For Hf2TiSnS8 (single layer), which biaxial strain in its plane brings the ionisation energy to 6.35 eV, within 0.01 eV? Each trial is a PBEsol calculation in GPAW. The available settings are 0, +0.8, +1.6 and +3.2 %. There are no runs at any other setting.

We start at +1.6 %. That gives 6.42 eV. 0 % next, since the result is too high and a single run shows no direction. It gives 6.28 eV. A straight line through the last two runs reaches the target at about +0.80 %. The nearest available setting is +0.8 %, which gives 6.35 eV. That meets the target of 6.35 eV within the tolerance, which ends the search.